We search 10 crystals that contain palladium for a bulk modulus of 197 GPa, allowing 3 GPa. One candidate at a time is calculated with MACE-MPA-0 in MACE.

From earlier calculations, the candidates have the following volumes per atom:

| candidate | structure | volume per atom (Å³) |
|---|---|---|
| Co3PdSi3Ge | R3 | 11.93 |
| Fe3NiPdPt | Amm2 | 13.26 |
| Ni3Pd2 | R-3m | 12.93 |
| Fe2CoNi2Pd2Pt | Pmmm | 13.13 |
| Co3Pd3Mo2 | Pmmm | 13.51 |
| Ni3Pd2PtSi3 | Pm | 13.11 |
| Ni3Pd2 | C2/m | 12.84 |
| CoPd3SiGe3 | Pm | 15.16 |
| AgPdSn8 | C222 | 25.51 |
| CoPd2PtGe4 | Pm | 15.66 |

Among crystals that contain palladium, a larger volume per atom mostly goes with a lower bulk modulus, as earlier results show. The search uses this to pick candidates. Starting with Ni3Pd2 (R-3m), the bulk modulus comes out as 185 GPa. The result is too low. With a smaller volume per atom of 11.93 Å³, Co3PdSi3Ge is next and gives 198 GPa. That meets the tolerance. The search ends here after two runs.